## Determination of the pressure at which WMoP2Br2 (P-6m2) attains a target mean nearest-neighbour distance

Calculations with PBE+D3(BJ) in VASP were used to establish the pressure at which WMoP2Br2 (P-6m2) attained a mean nearest-neighbour distance of 2.5297 Å, with a tolerance of 0.0008 Å. The grid of settings comprised 0, 1, 2 and 4 GPa only.

The first run, at 1 GPa, gave 2.5335 Å.

The result was too high. It is known that pressure usually brings the atoms closer together. The search therefore moved to 2 GPa, and this run gave 2.5295 Å.

This lay close enough to the target of 2.5297 Å, and the search stopped after two runs.